Among 8 crystals that contain bismuth, I looked for one with a maximum zone-centre phonon frequency without LO shift of 194 cm⁻¹, within 10 cm⁻¹, calculating the maximum zone-centre phonon frequency without LO shift with MACE-MPA-0+D3(BJ) in MACE 0.3.16 for one candidate at a time. The mean atomic mass is already known for every candidate and is listed below:

| candidate | structure | mean atomic mass (u) |
|---|---|---|
| Bi4As2Se3 | P-3m1 | 135.9 |
| BaSrBi4O12 | P2/m | 69.6 |
| AgBiAsI | R3m | 129.7 |
| Bi5Sb3Se12 | Pm | 117.9 |
| Bi3SbSe6 | R-3m | 122.3 |
| Bi2Te2S | R-3m | 141.0 |
| ScBiS2O | P4/nmm | 66.8 |
| Bi4S3O3 | C2 | 98.0 |

To choose the next candidate, I relied on earlier results for crystals that contain bismuth: those with a higher mean atomic mass mostly show a lower maximum zone-centre phonon frequency without LO shift.

Starting with Bi4As2Se3, I obtained a maximum zone-centre phonon frequency without LO shift of 164 cm⁻¹. The result being too low, the next candidate was AgBiAsI, which has a lower mean atomic mass (129.7 u). It gave 150 cm⁻¹. The result for AgBiAsI moved away from the target, against the rule of thumb, so the mean atomic mass is evidently not all that counts. I continued the search nonetheless. As the value was too low, I moved to Bi3SbSe6, whose mean atomic mass of 122.3 u is lower. It gave 195 cm⁻¹. This is the crystal I was looking for, so the search ends here.